Here we search for the biaxial strain in the (0001) plane that gives RbBe2BO3F2 (R32) a band gap of 6.571 eV, with a tolerance of 0.020 eV, by running r2SCAN calculations in GPAW. Before these calculations, the crystal structures had been relaxed with a different method, PBEsol. Runs are available at -3.6, -2.4, -1.2 and 0 % and at no other settings.

We start at -3.6 % and get 6.432 eV. The value from the first run, made at the end of the range, is too low. The remaining settings all lie on one side, so -1.2 % comes next. It yields 6.680 eV.

A straight line through the last two runs reaches the target at about -2.3 %. The nearest available setting is -2.4 %, which gives 6.575 eV. That is within the tolerance, and no further runs are needed.